Calculations with PBE in Quantum ESPRESSO determine which biaxial strain in the (0001) plane brings the volume per atom of Sc2GaN3 (P-3m1) to 10.886 Å³, within 0.020 Å³. Only the settings -2.25, -1.5, -0.75 and 0 % are accessible to the calculations.

A first calculation at −0.75 % gives 10.766 Å³. 0 % is chosen next because the value so far is too low and stretching a crystal usually gives it more volume. It gives 10.893 Å³.

The result matches 10.886 Å³ within the tolerance. The search ends here. Interpolation between the runs places an exact value of 10.886 Å³ at about −0.041 %.